I sought, among 14 crystals of three elements, a crystal with a band gap of 1.79 eV within 0.10 eV. The band gap was computed with rSCAN in GPAW 26.7.0, one candidate at a time. I did not relax the structures with the method used for the properties but beforehand, with r2SCAN+rVV10. The candidates and their known mean atomic masses are as follows.

| candidate | mean atomic mass (u) |
|---|---|
| InBN2 (P-62m) | 38 |
| B2PN (Amm2) | 17 |
| ScFeO3 (P4mm) | 30 |
| ScBN2 (P-62m) | 21 |
| GaBN2 (P-62m) | 27 |
| InBN2 (P-6m2) | 38 |
| WMoSe6 (Amm2) | 94 |
| BiFeO3 (P4mm) | 63 |
| B2PN (Pm) | 17 |
| GaPN2 (P-62m) | 32 |
| WMo3S8 (Pmm2) | 61 |
| ReSnS4 (P2/m) | 72 |
| AlBN2 (P-6m2) | 16 |
| Ge2TeSe (P2_1/m) | 88 |

For crystals of three elements, previous results indicate that the band gap is mostly smaller when the mean atomic mass is higher. This tells me which candidate to take next.

I began with WMo3S8, for which the band gap comes out as 0.99 eV. As the value is too low, I went on to InBN2 (P-62m), whose mean atomic mass of 38 u is lower. The calculation gives 1.28 eV. Since the value falls short of the target, the next candidate should have a lower mean atomic mass. I chose GaBN2 (27 u) and obtained 2.75 eV. A straight line through the last two results puts the target at a mean atomic mass of about 34 u. Of the remaining candidates, GaPN2 comes nearest, at 32 u, and it gives 0.00 eV. On a linear estimate, the target corresponds to a mean atomic mass of about 29 u. Among the candidates not yet tried, ScFeO3 is closest with 30 u. Its result is 1.79 eV. This is the crystal I was looking for, so the search ends here, after five runs.